On the share of Ge replaced by C required for a given lattice parameter a of Si4Ge5Sn (Cm)

At which share of Ge replaced by C does the lattice parameter a of Si4Ge5Sn (Cm) come to 12.533 Å, within 0.100 Å? Calculations with PET-OMAD-S, carried out in UPET 0.3.1, are used to answer this. A run may be performed at each of the settings 0, 20, 60, 80 and 100 %, but at no other setting.

Starting at 0 %, the calculation gives 13.220 Å. The first run, at the extreme setting, gave a value that was too high, which leaves only one direction open. The run at 20 % comes next and yields 12.495 Å.

This is within the tolerance, and the search ends here. Interpolated between the runs, the value 12.533 Å itself lies at about 19.0 %.